Finding the biaxial strain in the (0001) plane that gives GaInSe2 (R3m) the wanted mean nearest-neighbour distance

The question here is what biaxial strain in the (0001) plane brings the mean nearest-neighbour distance of GaInSe2 (R3m) to 2.5795 Å, to within 0.0010 Å. Calculations with PBE+D3(BJ) in VASP 6.6.1 answer it. The runs are limited to the following settings: -1, 0, +1 and +2 %.

Run 1 at 0 % comes out at 2.5711 Å. The value so far is too low. Since stretching a crystal usually moves its atoms apart, the next run goes to +1 %, which gives 2.5799 Å. This one is inside the tolerance, and the search ends with two runs.